I want the biaxial strain in its plane at which the band gap of WS2 (single layer) reaches 0.94 eV, within 0.05 eV. I calculate it with PBE in FLEUR. The geometries come from an earlier PBEsol relaxation. I can only run the calculation at 0, +1.2, +2.4 and +4.8 %.

The first run, at +1.2 %, gives 1.76 eV. That is above the target. I cannot yet tell the direction, so I run +2.4 % as well. Result: 1.45 eV.

A linear estimate gives about +4.4 %. I take +4.8 %, the nearest setting, and get 0.91 eV. That is within the tolerance, so I stop here.